This search looks for a formation energy of −0.50 eV/atom, within 0.10 eV/atom, among 12 crystals that contain tantalum. Each candidate is calculated in turn with PBEsol in VASP 6.6.1. The table below lists the known mean atomic mass of each candidate.

| candidate | structure | mean atomic mass (u) |
|---|---|---|
| Sr4Ta2AlGaO12 | P4/m | 50.1 |
| K2TaVO6 | P4/mmm | 40.6 |
| TaNbP2 | Fmm2 | 84.0 |
| Li2Ta2CdO7 | I4/mmm | 50.0 |
| TiTaNbN3 | P-62c | 60.6 |
| Li3TaSe3S | R3m | 58.8 |
| TaWMoN3 | P-6m2 | 83.8 |
| TaNbSe5 | C2/m | 95.5 |
| TiTaCo5Ru | Pmm2 | 78.1 |
| TaNbIr6 | Fm-3m | 178.4 |
| Ti2TaVO8 | Pmm2 | 38.0 |
| Ta3WSi2 | Fmm2 | 130.5 |

Previous results on crystals that contain tantalum indicate that the formation energy is mostly higher where the mean atomic mass is higher. The search relies on this trend.

Li2Ta2CdO7 is calculated first. The result is −2.41 eV/atom. Since the value is below the target, we try Ta3WSi2, with a higher mean atomic mass of 130.5 u. This gives −0.49 eV/atom. With this result inside the tolerance, the search identifies this crystal and stops.